Among 8 crystals that contain molybdenum, one with a minimum direct gap of 1.560 eV to within 0.030 eV is sought. Candidates are calculated one after another, using PBE in CP2K. The calculations used structures previously relaxed with r2SCAN+D3(BJ). Known values of the mean atomic mass are available for all candidates and are given in the following table.

```
candidate   structure  mean atomic mass (u)
WMo3S8           Pmm2                    61
WMo3Se7S           Cm                    88
Mo2SeS3         P-3m1                    61
WMoTe2Se2       P-6m2                   115
W2Mo2Se3S5         Cm                    80
WMoSe2S2           Pm                    84
CdMoTeO6      P-42_1m                    48
WMoS4           P-3m1                    68
```

The selection relies on a trend seen in earlier results for crystals that contain molybdenum: a higher mean atomic mass mostly accompanies a smaller minimum direct gap. WMoS4 is calculated first. Its minimum direct gap is 1.484 eV. As the result lies below the target, WMo3S8 is chosen next for its lower mean atomic mass of 61 u. It yields 1.547 eV. WMo3S8 meets the target with 1.547 eV, after two runs.